The aim is an electron affinity of 4.546 eV for AgCl (rock salt), within 0.005 eV, by changing the thickness of a film with (001) faces. Each setting was calculated with PBE, using GPAW 26.7.0. One thing to be aware of is that the setting cannot be varied freely. Runs are possible at 8.4, 11.2, 14 and 16.8 Å and at no other values.

At 14 Å, the starting point, the result is 4.518 eV. That lies below the target, and from one run there is no way to know the right direction. So I checked 8.4 Å, and it gives 4.443 eV. That was the wrong direction. On the other side, at 16.8 Å, the value is 4.544 eV. This result is within the tolerance, which ends the search.